Which of 10 crystals of space group Amm2 that contain phosphorus has a band gap of 1.83 eV, within 0.06 eV? The band gap is calculated with G0W0@PBE in VASP 6.6.1 for one candidate at a time. The geometries had been optimized with PBE prior to the calculations reported here. The table below lists each candidate together with its mean atomic mass, which is known beforehand.

| candidate | mean atomic mass (u) |
|---|---|
| GePN3 | 29.1 |
| AlGa3Sb2P2 | 67.7 |
| Al3GaAs3P | 50.8 |
| SnPN3 | 38.3 |
| Ga4AsP3 | 55.8 |
| AlGa3P4 | 45.0 |
| In4AsP3 | 78.4 |
| AlGa3As3P | 61.5 |
| Al4AsP3 | 34.5 |
| AlGa3As2P2 | 56.0 |

Within crystals of space group Amm2 that contain phosphorus, earlier results link a higher mean atomic mass to a smaller value of band gap in most cases. The candidates are chosen accordingly. The search starts with GePN3, whose band gap comes out as 2.03 eV. The result lies above the target. The search therefore moves to Al4AsP3, whose mean atomic mass is higher at 34.5 u, and obtains 2.07 eV. Contrary to the rule of thumb, Al4AsP3 lies further from the target than the previous candidate. Other factors besides the mean atomic mass evidently matter, and the search goes on. To bring the value down, the next candidate is SnPN3, with a higher mean atomic mass of 38.3 u. Its result is 2.47 eV. The value for SnPN3 departs from the expected trend and moves away from the target. This shows that the mean atomic mass is not the sole influence. The search continues. Because the result is too high, Ga4AsP3 is calculated next. Its mean atomic mass of 55.8 u is higher, and it yields 1.87 eV. The crystal therefore meets the requirement, and no further candidate is examined.